At which pressure does CaSnCl4 (P4/nmm) have a band gap of 3.56 eV, within 0.01 eV? The calculations below, done with HSE06@PBE in GPAW, answer this. The crystal structures had been relaxed with rev-vdW-DF2 before these calculations. We can only run the calculations at 0, 1, 2, 3 and 4 GPa.

Starting at 1 GPa gives 3.71 eV. Since the result is too high and a single run shows no direction, I ran 0 GPa next. It gives 3.78 eV. Drawing a straight line through the last two results puts the target near 3.1 GPa. I ran the nearest setting, 3 GPa, and got 3.61 eV. A straight line through the last two runs reaches the target at about 3.9 GPa. The nearest available setting is 4 GPa, which gives 3.57 eV. This lies within the tolerance of the target, which ends the search.